**Search for a target volume per atom among crystals of three elements**

We sought the crystal among 10 crystals of three elements whose volume per atom is 15.677 Å³, within 0.500 Å³. The volume per atom was calculated for one candidate at a time with MACE-MPA-0 in MACE 0.3.16. For all candidates, the mean atomic mass is known in advance, as listed below.

| candidate | mean atomic mass (u) |
|---|---|
| CoAgRu2 (Pmmm) | 92.24 |
| TaNbC2 (Cm) | 74.47 |
| Ti2SiGe (Cmmm) | 49.11 |
| LiNbO3 (R3m) | 29.57 |
| Nb3CrN4 (C2/m) | 48.34 |
| LaFe2As2 (I4/mmm) | 80.09 |
| CrMo3N4 (P-3m1) | 49.48 |
| Cd5HgS6 (P-3m1) | 79.58 |
| BaHfS2 (R3m) | 94.99 |
| Al2FeB6 (R-3m) | 19.41 |

For crystals of three elements, earlier results indicate that the volume per atom is mostly larger where the mean atomic mass is higher. The choice of candidates follows this trend. The first candidate was Al2FeB6, with a volume per atom of 8.163 Å³. With the result below the target, we turned to Ti2SiGe, whose mean atomic mass of 49.11 u is higher. It yielded 15.329 Å³. It is therefore the crystal that was looked for. The search required two runs.